To find the biaxial strain in the (001) plane at which the minimum direct gap of W3MoTe2S6 (Pm) comes to 1.475 eV (within 0.005 eV), I ran r2SCAN+D3(BJ) calculations in GPAW. As for the grid, it covers -0.75, 0, +0.75 and +1.5 % and nothing in between, since no other settings could be run.

A first run at 0 % yields 1.488 eV. To see which way to go from a value that is too high, a second run at +1.5 % is needed. It gives 1.377 eV. At +0.75 %, between 0 % and +1.5 %, where the target must lie, the result is 1.475 eV. Close enough: the result is within tolerance, and three runs were needed in total.